Finding the shear strain between [110] and [001] that gives AlP (zinc blende) the wanted band gap

Goal: find the shear strain between [110] and [001] at which AlP (zinc blende) has a band gap of 1.60 eV, give or take 0.01 eV. Method: PBE+D3 in PySCF 2.15.1. These runs start from structures that PBEsol had already relaxed. The runs are limited to the following settings: 0, +0.75, +1.5 and +2.25 %.

First run at 0 %: 1.67 eV. The value from the first run is too high, and that run used the end setting of the range. So the only settings worth trying are on the opposite side. With +1.5 % the result is 1.60 eV. Good enough. The search ends here, after two runs in total.